The goal is a lattice parameter b of 7.9129 Å for NaH2ClO (Cmcm), within 0.0300 Å, by adjusting the pressure. The runs below were done with PET-OMat-S in UPET. Of all the settings one might want, only 0, 1.5, 3 and 4.5 GPa can actually be computed.

The first run, at 0 GPa, gives 8.5375 Å. The value so far is too high. Since pressure usually shortens the lattice parameters, the next setting to try is 1.5 GPa, which gives 8.2982 Å. From a straight line through the two most recent results, the target should be at about 3.9 GPa. The run at 4.5 GPa, as close as possible to that, gives 7.9104 Å. This result is close enough to 7.9129 Å, and the search ends after three runs.